# Search over biaxial strain in the (001) plane for a prescribed density of MnIr (P4/mmm)

At which biaxial strain in the (001) plane does MnIr (P4/mmm) attain a density of 15.866 g/cm³, within a tolerance of 0.040 g/cm³? Calculations with PBEsol in VASP are used to answer this. Runs can be carried out at -2.4, -1.2, 0, +1.2 and +2.4 % only.

The first run, at 0 %, gives 16.196 g/cm³. The present value is too high. As stretching a crystal usually lowers its density, the appropriate next setting is +1.2 %. The calculation at this setting gives 15.966 g/cm³. Moving in the same direction as before, the next run is made at +2.4 %. It gives 15.750 g/cm³. For the neighbouring settings +1.2 % and +2.4 %, the calculated values enclose the target of 15.866 g/cm³. Neither is within the tolerance, so the search closes without a result. The closest value, 15.966 g/cm³, belongs to +1.2 %, and a linear estimate places the target near +1.8 %.